Among 11 crystals of four elements, I looked for one with a minimum direct gap of 2.809 eV, within 0.050 eV, calculating the minimum direct gap with r2SCAN+rVV10 in the unnamed plane-wave code for one candidate at a time. The structures were not relaxed in these calculations but had been relaxed with PBE before.

Below is the mean atomic mass of every candidate, which did not need to be calculated:

\begin{tabular}{lr}
\hline
candidate & mean atomic mass (u) \\
\hline
LaYSc2O6 (P4/mmm) & 41.4 \\
TiSnPb2O6 (P4/mmm) & 67.7 \\
TiSnPb2O6 (Pmm2) & 67.7 \\
Ba2TiSnO6 (P4/mmm) & 53.7 \\
SrCaHf2O6 (Pmm2) & 58.1 \\
ZrTiN2O (Cc) & 36.6 \\
SrCaTi2O6 (Pmm2) & 31.9 \\
SrAg4SnO4 (C2) & 70.2 \\
Ca2TiSnO6 (P4/mmm) & 34.3 \\
BaSrAg4O4 (C2) & 72.0 \\
ScZn2Al3O8 (Cm) & 27.5 \\
\hline
\end{tabular}

Among crystals of four elements, a higher mean atomic mass has mostly gone together with a smaller minimum direct gap in earlier results, and this guided the search. The first candidate was ScZn2Al3O8, for which the minimum direct gap came out as 3.301 eV. This value is too high. A higher mean atomic mass was called for, so I chose ZrTiN2O, at 36.6 u, which gave 2.144 eV. A straight line through the last two results puts the target at a mean atomic mass of about 31.4 u. Of the candidates left, SrCaTi2O6 comes nearest, at 31.9 u, and it gave 2.798 eV. This is the crystal sought. The search took three runs in total.